Using PBEsol in VASP 6.6.1, the density of TaNbCN (P3m1) is calculated at several values of the pressure until it comes to 11.66 g/cm³, within 0.01 g/cm³. Only the following settings can be run: 0, 2.5, 5 and 7.5 GPa.

At 7.5 GPa the result is 11.91 g/cm³.

Current value: too high. Because pressure raises the density, the search moves toward 5 GPa. Result: 11.82 g/cm³.

A straight line through the last two runs reaches the target at about 0.6 GPa. The nearest available setting is 0 GPa, which gives 11.66 g/cm³.

This is within the tolerance, so the search stops here.